## Locating the thickness of a film with (100) faces at which MgZnO2 (Pmn2_1) attains a given mean nearest-neighbour distance

Calculations with PBE in Quantum ESPRESSO are used to locate the thickness of a film with (100) faces at which the mean nearest-neighbour distance of MgZnO2 (Pmn2_1) reaches 1.9478 Å to within 0.0010 Å. Runs are limited to 5, 6.6, 8.3 and 9.9 Å, and no intermediate settings are available.

A first calculation is made at 5 Å and gives 1.9203 Å. A value that is too low at the outermost setting leaves only one direction for the search. The next run therefore used 8.3 Å, and the value obtained was 1.9419 Å. The last step went the right way but not far enough, so the next run is at 9.9 Å, further on. It gives 1.9476 Å. With this, the target of 1.9478 Å is met within the tolerance, and the search stops here.

For reference, every run discussed so far is summarised below, in the order in which it was made.

| thickness (Å) | mean nearest-neighbour distance (Å) |
|---|---|
| 5 | 1.9203 |
| 8.3 | 1.9419 |
| 9.9 | 1.9476 |